The candidates are 12 crystals that contain germanium. The goal is a minimum direct gap of 3.90 eV, within 0.10 eV. Each candidate is calculated separately with r2SCAN+rVV10 in the unnamed code.

The following table lists the mean nearest-neighbour distance of each candidate. These values come from earlier calculations.

| candidate | mean nearest-neighbour distance (Å) |
|---|---|
| ZrHfGe2O8 (Pmmm) | 1.958 |
| Zr2TiGeO8 (I-4) | 1.864 |
| GeO2 (P6_222) | 1.726 |
| GeSnO3 (R32) | 1.993 |
| ZnGeO2 (P4mm) | 1.994 |
| GeBi2Te4 (R-3m) | 3.027 |
| Ge2BiSbTe5 (R3m) | 2.939 |
| K2Ge2Pb2O7 (P-3) | 1.977 |
| TiGe3O8 (Pmmm) | 1.886 |
| GeBi4Te7 (P-3m1) | 3.058 |
| HgGeS (P3m1) | 2.747 |
| MgZnGe2O6 (R3) | 1.891 |

For crystals that contain germanium, earlier results show a trend. Where the mean nearest-neighbour distance is larger, the minimum direct gap is mostly smaller. The choice of candidates follows this trend.

The first candidate is TiGe3O8. Its minimum direct gap comes out as 1.83 eV. The result lies below the target. The search moves to a smaller mean nearest-neighbour distance. The next candidate is GeO2, with 1.726 Å. It yields 4.10 eV. From the two latest results, a linear estimate puts the target at a mean nearest-neighbour distance of 1.740 Å. The next candidate is Zr2TiGeO8, whose mean nearest-neighbour distance is 1.864 Å. The calculation gives 3.95 eV. Its result matches the target of 3.90 eV within the tolerance. This crystal is the one sought.